**Pressure needed to reach a target minimum direct gap in AlP (zinc blende)**

We look for the pressure at which the minimum direct gap of AlP (zinc blende) equals 3.174 eV, allowing a tolerance of 0.010 eV. The answer comes from calculations with PBE in ABINIT 10.8.3. Keep in mind that runs exist only for 0, 1, 2 and 3 GPa, so the answer must be one of these settings.

The search starts at 0 GPa, and the value there is 3.070 eV. Run one used an extreme setting and fell short of the target. With only one direction left to try, 1 GPa came next and gave 3.171 eV. This is close enough to 3.174 eV to stop, after two runs in total.